Task: find the pressure that brings the volume per atom of Mo (bcc) to 15.41 Å³ (tolerance 0.03 Å³). Method: MACE-MPA-0, program: MACE. Only the following settings are available for calculation: 0, 5, 10 and 15 GPa.

The first run, at 0 GPa, gives 15.65 Å³.

With the value too high, the next setting is chosen on the side indicated by physics: pressure lowers the volume per atom. This gives 10 GPa, with the result 15.19 Å³.

From the last two runs, a straight line puts the target near 5.2 GPa. Taking the closest setting, 5 GPa, gives 15.40 Å³.

The result lies within the tolerance, and the search stops here, after three runs.